### Adjusting pressure to reach a chosen density in ZnPb2Te3 (I4/mmm)

The density of ZnPb2Te3 (I4/mmm) should come to 7.696 g/cm³ (tolerance 0.020 g/cm³). The pressure is varied, and each setting is calculated with PET-MAD-S 1.6 in UPET 0.3.1. The available settings are 0, 0.5, 1 and 2 GPa, and no others can be run.

Starting at 0 GPa, the calculation gives 7.490 g/cm³. Pressure raises the density. With the value too low, that points to 1 GPa as the next setting. Result: 7.698 g/cm³. Close enough to 7.696 g/cm³. Stopped after two runs. Interpolation between the runs puts exactly 7.696 g/cm³ at about 0.990 GPa.